The target is a formation energy of −0.7833 eV/atom, with a tolerance of 0.0800 eV/atom, among 13 crystals that contain yttrium. Each candidate is calculated separately with PBE in VASP 6.6.1. Earlier calculations already provide the volume per atom of all candidates:

| candidate | volume per atom (Å³) |
|---|---|
| LuYSc2O6 (P-6m2) | 13.5 |
| Y2SbTe2S (P-3m1) | 27.7 |
| Y2CoP3 (P6/mmm) | 17.7 |
| YAlN2 (I4_1/amd) | 12.0 |
| YSc2InN4 (P4mm) | 12.8 |
| YScBi2O6 (P3m1) | 14.2 |
| LaYGa2O6 (R32) | 11.8 |
| YCrCo8Si4 (I4/mcm) | 12.3 |
| Y4Sb2Te3 (P-43m) | 41.1 |
| YAl2BiO6 (I-42m) | 10.7 |
| YTlO3 (R32) | 15.0 |
| LaYNi2S6 (P4/mmm) | 18.4 |
| YInO3 (R32) | 14.1 |

The choice follows a trend seen in earlier results for crystals that contain yttrium: those with a larger volume per atom mostly have a higher formation energy as well.

First up is LuYSc2O6. Its formation energy comes out at −3.5699 eV/atom.

That is too low, so the next pick has a larger volume per atom: Y4Sb2Te3, with 41.1 Å³. It gives −0.7676 eV/atom.

That matches the target within the tolerance, so the search stops with this crystal.